Adjusting biaxial strain in the (110) plane to reach a target minimum direct gap for MgO (rock salt)

Search over biaxial strain in the (110) plane for MgO (rock salt): the minimum direct gap should come to 4.32 eV within 0.02 eV. Calculations: PBE, SIESTA. The available settings are -0.8, 0, +0.8 and +1.6 %, and no runs can be made at other values.

Initial setting 0 % gives 4.24 eV. Below target. To find the direction, a second run at +1.6 %: 3.93 eV. The step went the wrong way, so the next run is at -0.8 %. Result: 4.32 eV. This meets the target: -0.8 %, with 4.32 eV.